At which pressure does the lattice parameter b of BaCaTi2O6 (Pm) come to 5.5177 Å, to within 0.0060 Å? Calculations with PBEsol in VASP 6.6.1 are used to answer this. Calculations are available only at the following settings: 0, 4, 8 and 12 GPa.

At 0 GPa, the initial calculation yields 5.5681 Å. So far the result is too high. It is known that pressure usually shortens the lattice parameters. The search therefore moves to 8 GPa, which yields 5.4782 Å.

Linear estimation from the two latest results suggests a setting of about 4.5 GPa. The nearest one available, 4 GPa, returns 5.5186 Å. This value meets the target of 5.5177 Å within the tolerance, which concludes the search.